Question: which of 9 crystals of two elements has a transverse speed of sound of 2.444 km/s, within 0.060 km/s? The transverse speed of sound is calculated with PET-MAD-S 1.6 in UPET, one candidate at a time. Earlier calculations already provide the volumes per atom of the candidates, shown here:

```
candidate    structure  volume per atom (Å³)
GeSn             P-3m1                29.465
MgSe         rock salt                20.528
ZnO           wurtzite                11.802
InSe         rock salt                25.232
Al3Cu       Cu3Au type                14.506
CuBr       zinc blende                22.516
RuP2              Pnnm                14.642
In6Se7          P2_1/m                26.264
Al2Se3            R-3c                20.567
```

Earlier results for crystals of two elements show that a larger volume per atom mostly goes with a lower transverse speed of sound, which guides the choice.

Starting with Al3Cu, the calculated transverse speed of sound is 3.254 km/s.

This is too high. The next candidate should have a larger volume per atom. Al2Se3, at 20.567 Å³, gives 2.981 km/s.

The result is too high. Next comes CuBr, whose volume per atom is larger (22.516 Å³). It gives 1.447 km/s.

Search closed without a match. The results so far and the search rule place the wanted crystal at a volume per atom between 20.567 Å³ and 22.516 Å³, but none of the untried candidates falls in that range. The closest result was that of Al2Se3, at 2.981 km/s.